Task: find the thickness of a film with (001) faces at which the mean nearest-neighbour distance of CoRh (C2/m) reached 2.479 Å, within 0.001 Å. Calculations were run with PBEsol in VASP 6.6.1. Runs were possible only at 4.3, 8.6, 12.9 and 17.3 Å.

The first run, at 8.6 Å, gave 2.492 Å.

Too high. With only one point the direction was not known, so a second run followed at 12.9 Å, giving 2.497 Å.

The result moved away from the target, so the setting was changed to 4.3 Å, on the other side. Result: 2.478 Å.

This result was close enough to the target of 2.479 Å, within the tolerance, and the search was finished.